We search for the strain along [0001] under uniaxial stress that brings the band gap of Mg2ZnO3 (P-3m1) to 3.676 eV. The tolerance is 0.010 eV. All runs use r2SCAN in GPAW. Before these calculations, the structures had been relaxed with PBE. Runs are possible only at -1, 0, +1 and +2 %.

At 0 %, the first run yields 3.641 eV. Too low so far. To find the direction, we try +1 %. The result is 3.571 eV. The value moved away from the target. So we turn around and run at −1 %. The result is 3.705 eV. The search ends without a match. Settings −1 % and 0 % are neighbours, and 3.676 eV falls between their results. Neither lies within the tolerance. Closest is −1 %, which gives 3.705 eV. Interpolating between the two results gives about −0.5 %.

The following table collects every run, in order of execution.

\begin{tabular}{lr}
\hline
strain (\%) & band gap (eV) \\
\hline
0 & 3.641 \\
1 & 3.571 \\
-1 & 3.705 \\
\hline
\end{tabular}